Search among crystals that contain magnesium for a given effective hole mass

Target: an effective hole mass of 0.44 mₑ, within 0.03 mₑ. Candidates: 13 crystals that contain magnesium. Method: PBEsol in VASP, one candidate at a time.

Earlier calculations give the band gap of every candidate. The values are listed below.

```
candidate,structure,band gap (eV)
MgZnCd2Se4,P222_1,1.108
Mg3HgTe2S2,P3m1,0.503
Mg3ZnCd2Se6,P1,1.462
MgHfAl2O6,R32,3.787
Mg2GaCuTe4,I-42m,0.901
MgZn3Cd2O6,P31m,0.611
LuMgNO,P4/mmm,0.734
Mg5Te4Se,I-4,2.285
MgPb2Se2S,Immm,0.570
Mg2GeO4,spinel,3.232
MgGeN2,I-42d,2.596
Mg4TiSnO8,F-43m,2.958
MgTiZnSnO6,R3,2.739
```

Among crystals that contain magnesium, a larger band gap mostly goes with a larger effective hole mass. Earlier results show this, and the search uses it.

First candidate: Mg4TiSnO8. Result: 0.99 mₑ.

The result is above the target. Next is MgZnCd2Se4, whose band gap is smaller, at 1.108 eV. It gives 0.26 mₑ.

A straight line through the last two results points to a band gap of about 1.564 eV. So Mg3ZnCd2Se6, with 1.462 eV, is next. This gives 0.38 mₑ.

Too low. We pick a candidate with a larger band gap, MgGeN2 (2.596 eV). The result is 0.53 mₑ.

A straight line through the last two results puts the target at a band gap of about 1.916 eV. Among those left, Mg5Te4Se comes nearest (2.285 eV). It gives 0.44 mₑ.

This is the one that was looked for. The search stops after five runs.